Finding a crystal with a set minimum direct gap among crystals that contain silicon

Of 13 crystals that contain silicon, we looked for one with a minimum direct gap of 4.8 eV to within 0.2 eV, calculating the minimum direct gap with MS2 in VASP 6.6.1 for one candidate at a time. Values of volume per atom for all candidates were already available from earlier calculations:

<table>
<tr><th>candidate</th><th>volume per atom (Å³)</th></tr>
<tr><td>Si3Ge5 (Pm)</td><td>21.771</td></tr>
<tr><td>Si2GeO6 (C2)</td><td>13.013</td></tr>
<tr><td>Si3N4 (Fd-3m)</td><td>8.230</td></tr>
<tr><td>Si3Ge5Sn2 (I-4m2)</td><td>24.029</td></tr>
<tr><td>SiC (zinc blende)</td><td>10.304</td></tr>
<tr><td>HfSi2GeO8 (I-4m2)</td><td>10.058</td></tr>
<tr><td>SiO2 (P3_121)</td><td>12.795</td></tr>
<tr><td>CrSi2 (P6_222)</td><td>11.588</td></tr>
<tr><td>SiGe (zinc blende)</td><td>21.422</td></tr>
<tr><td>Cs2PtSi2 (P-3m1)</td><td>44.383</td></tr>
<tr><td>SiGe3O8 (Immm)</td><td>9.101</td></tr>
<tr><td>ZnSiN2 (R3m)</td><td>10.400</td></tr>
<tr><td>Si3Ge (Pmc2_1)</td><td>20.451</td></tr>
</table>

Earlier results for crystals that contain silicon showed that those with a larger volume per atom mostly had a smaller minimum direct gap, and this guided the choice.

1. The minimum direct gap of SiGe, the first candidate, was 2.5 eV.
2. To bring the value up, we picked SiC, with a smaller volume per atom of 10.304 Å³, and obtained 4.9 eV.

This was the crystal the search had been looking for, found after two runs.